For SiGe7Sn2C10 (C2), we look for the shear strain between [100] and [001] that brings the band gap to 1.40 eV, allowing a tolerance of 0.01 eV. Each run is a PBE calculation in VASP. Keep in mind that runs are possible at 0, +0.75, +1.5 and +2.25 % and at no other settings.

A first run at +1.5 % gives a value of 1.35 eV. The value is below the target. With only one run we cannot yet tell the direction, so we try +2.25 % next, which gives 1.30 eV.

By a linear estimate through the last two runs, the target lies near +0.75 %. The run at +0.75 %, the nearest available setting, gives 1.40 eV. This value is close enough to the target, so the search is finished.